We ask at which biaxial strain in the (001) plane the net spin moment per atom of VWSe2N2 (P4/mmm) reaches 0.061 μB, within 0.008 μB. PBE+D3(BJ) calculations in GPAW answer this. Calculations are available only at -3, -1.5, 0, +1.5 and +3 %.

We start at 0 %. This gives 0.181 μB. The value lies above the target. A second run, at +3 %, gives 0.224 μB and shows the direction. Wrong direction. The next setting, -3 %, lies on the other side and gives 0.060 μB. This is within the tolerance of the target, so the search stops.